My aim was to find the biaxial strain in the (100) plane for which the density of HfRh3Ir3As4 (Amm2) comes to 12.89 g/cm³ with an accuracy of 0.02 g/cm³. I did this with rev-vdW-DF2 in CP2K. My calculations are limited to the settings -2, -1, 0, +1 and +2 %.

I started at 0 % and got 12.96 g/cm³. Because stretching a crystal usually lowers its density, and my value was too high, I tried +1 % next and obtained 12.88 g/cm³. Because this result is within the tolerance of the target, I did not need any further runs. Between the runs, the value should pass exactly 12.89 g/cm³ at about +0.88 %, according to an interpolation.